Looking through crystals that contain sodium for a given mean nearest-neighbour distance

Among 14 crystals that contain sodium, which one reaches a mean nearest-neighbour distance of 3.20 Å, to within 0.06 Å? Candidates are calculated one by one with PET-OMAD-S in UPET 0.3.1.

The mean atomic mass of each candidate is already known and is listed below.

```
candidate,structure,mean atomic mass (u)
NaLiSiH6,F-43m,7.12
NaCO2,P2_1/c,16.75
NaPt2,cubic Laves,137.72
NaMgSb,P4/nmm,56.35
Na8S3O,Pm-3m,24.67
BaNaTiBiO6,F-43m,51.32
Na2CdPb,F-43m,91.40
Na2Cd3Se3S,R3m,72.46
Na3AsSe4,I-43m,57.47
Na3LiBr4,P-43m,49.44
Na3AgBr4,Pm-3m,62.06
K3NaH4,Pm-3m,18.04
NaHg,R-3m,111.79
NaAgS,Cmcm,54.31
```

For crystals that contain sodium, earlier results suggest that a higher mean atomic mass mostly goes with a larger mean nearest-neighbour distance, and the choice of candidates follows this. First candidate: Na3AgBr4, with a mean nearest-neighbour distance of 2.92 Å. Below target. The next choice is Na2Cd3Se3S, with a higher mean atomic mass of 72.46 u, giving 2.63 Å. Against the tendency, Na2Cd3Se3S moved the value away from the target. Mean atomic mass is clearly not all that counts. I continue. Since the value is too low, a higher mean atomic mass is needed. NaHg has 111.79 u and gives 3.18 Å. That matches the target of 3.20 Å, and the search stops after three runs.